Which biaxial strain in the (010) plane gives Nb2O5 (Pmm2) a strain normal to the plane of -0.379 %? A result within 0.080 % counts as a hit. Runs are made with SevenNet-0 in SevenNet 0.13.0. The calculations can be done only at -1, -0.5, +0.5 and +1 %.

The first setting tried is +1 %. It yields -0.839 %.

The last result was too low. The next step follows from the fact that a crystal that is stretched in a plane usually gets thinner across it. We therefore try +0.5 %. The run gives -0.409 %. The result agrees with -0.379 % within the tolerance. The search ends after two runs.